Among 12 point defects in crystals that contain arsenic, which one has a change in volume per atom of 6.6 % to within 0.2 %? I find out by calculating candidates one by one with r2SCAN, in GPAW. From earlier calculations, the candidates have the distances to the site's neighbours shown here.

| candidate | crystal structure | defect | mean distance to neighbours (Å) |
|---|---|---|---|
| NbAs | I4_1md | P-doped, cell of 36 atoms | 2.5766 |
| GaAlAs2 | P2/m | Ge-doped, cell of 32 atoms | 2.4574 |
| Al3SbAsP | P3m1 | 16.7% Si | 2.4746 |
| PtAs2 | Pa-3 | Pd-doped, cell of 24 atoms | 2.5123 |
| Nb4As3P | C2 | W-doped, cell of 32 atoms | 2.5776 |
| Al2Ga3As5 | R3m | Ge-doped, cell of 30 atoms | 2.5070 |
| Al2SbAs | R3m | Ge-doped, cell of 28 atoms | 2.4522 |
| AlIn3As2P2 | Pmm2 | Si-doped, cell of 32 atoms | 2.5504 |
| AlIn2As3 | I-4m2 | 16.7% Te | 2.8491 |
| SrCu2As2 | P-3m1 | 25% S | 2.4644 |
| GaIn2SbAs2 | P3m1 | 25% Sn | 2.6680 |
| B3Sb2As | P3m1 | 25% C | 2.0373 |

Among point defects in crystals that contain arsenic, a larger distance to the site's neighbours has mostly gone with a larger change in volume per atom in earlier results. I let this guide which candidate to try.

Beginning with Al3SbAsP with 16.7% Si, I get −0.2 %. That is too low, so I turn to a crystal with a larger distance to the site's neighbours: AlIn2As3 with 16.7% Te, whose distance to the site's neighbours is 2.8491 Å. It gives 6.5 %. This is the crystal I was looking for.